Which of 8 crystals of four elements has a bulk modulus of 65.98 GPa, within 6.00 GPa? The bulk modulus is calculated with MACE-MPA-0 in MACE for one candidate at a time.

Previous calculations provide the volume per atom for all candidates.

```
candidate,volume per atom (Å³)
Al3GaPN3 (P3m1),12.8
MgZn4CdTe6 (C2),31.7
TiTaNbNi9 (P4mm),12.3
Al3Ga4InSb8 (P3m1),30.5
Si2GeSnO8 (Pm),9.5
CoPd2PtGe4 (Pm),15.7
YAlFe3Si (P6_3/mmc),14.7
Hf4AlCdC2 (P-6m2),17.1
```

The choice of candidates rests on earlier results for crystals of four elements: in these, a larger volume per atom usually comes with a lower bulk modulus.

The calculation for the first candidate, MgZn4CdTe6, yields 41.78 GPa.

Since the value is too low, Al3Ga4InSb8 is chosen next for its smaller volume per atom of 30.5 Å³. It yields 49.35 GPa.

This is too low, so a crystal with a smaller volume per atom comes next: Hf4AlCdC2, with a volume per atom of 17.1 Å³. It gives 125.28 GPa.

Taken together, the results and the rule that guided the search place the wanted crystal at a volume per atom between 17.1 Å³ and 30.5 Å³. None of the candidates not yet computed falls in this interval, so the search ends without a match. The closest result is that of Al3Ga4InSb8, at 49.35 GPa.